To find a density of 6.593 g/cm³, within 0.100 g/cm³, among 13 crystals of space group P2/m that contain sulfur, we evaluate the candidates one at a time with SevenNet-l3i5 in SevenNet 0.13.0. The known mean atomic mass of the candidates is collected in the following table.

```
candidate,mean atomic mass (u)
Sn6Se5S,95
FeRuS4,48
Cd6Se5S,92
ZrPdTe2S2,86
Bi4S3O3,98
CsLuSeS,105
AlCdS2Cl,48
Sc4S3O3,32
ZnHgPb6S8,110
MgSnPb4S6,97
Y4S3O3,50
LiScNbS4,39
ReMoC2S2,62
```

Among crystals of space group P2/m that contain sulfur, a higher mean atomic mass mostly goes with a higher density, as earlier results show. The search uses this to pick candidates.

1. We begin with Bi4S3O3 and obtain 7.805 g/cm³.
2. The value lies above the target, and ZrPdTe2S2, with a lower mean atomic mass of 86 u, comes next. The calculation yields 5.702 g/cm³.
3. The last two results, joined by a straight line, reach the target at a mean atomic mass of about 91 u. Next comes Cd6Se5S, the closest left at 92 u, which gives 6.544 g/cm³.

This crystal is the one the search looks for, so the search ends.